The aim is to identify the pressure for which the maximum zone-centre phonon frequency without LO shift of HfTaC2 (P4/mmm) equals 652 cm⁻¹ to within 3 cm⁻¹. This is addressed by calculations with GPAW 26.7.0 at the PBE level. Only the settings 0, 5, 10, 15 and 20 GPa could be sampled in the runs.

Starting at 0 GPa, the calculation yields 637 cm⁻¹.

With the first run placed at the extreme setting and its value too low, all remaining candidates lay on one side. Of these, 5 GPa was calculated next and yielded 652 cm⁻¹.

This is within the tolerance of the target, 652 cm⁻¹, and the search was ended after two runs.